The question is which of 12 crystals of space group R3m has a mean nearest-neighbour distance of 2.7196 Å, within 0.0300 Å. The mean nearest-neighbour distance is calculated for one candidate at a time with optB86b-vdW in VASP. The mean atomic mass is already known for every candidate, as listed below.

| candidate | mean atomic mass (u) |
|---|---|
| CoPtSeO | 87 |
| NiSe | 69 |
| BN | 12 |
| Al2In2As3P | 67 |
| GePbP2 | 85 |
| ZnHgSe2 | 106 |
| NaTiBrN | 41 |
| Bi4Te3S3 | 131 |
| In2TeSe | 109 |
| GeSnP2 | 63 |
| Mg2Hg3SeS4 | 86 |
| ZnSnTe2 | 110 |

Earlier results for crystals of space group R3m suggest that a higher mean atomic mass usually goes with a larger mean nearest-neighbour distance, and we use that to guide the choice.

1. For the first calculation I took GeSnP2. The result is 2.4201 Å.
2. This is too low. Going to a higher mean atomic mass leads to CoPtSeO, at 87 u, which gives 2.0659 Å.
3. The result for CoPtSeO moved away from the target, against the rule of thumb, so the mean atomic mass is not the only thing that matters here. Since the result is too low, I moved to a crystal with a higher mean atomic mass, namely Bi4Te3S3 (131 u), which gives 2.9679 Å.
4. The linear estimate from the last two results is a mean atomic mass of roughly 119 u. ZnSnTe2, with 110 u, is the closest of those left, and its result is 2.7217 Å.

This crystal matches the target within tolerance, which ends the search.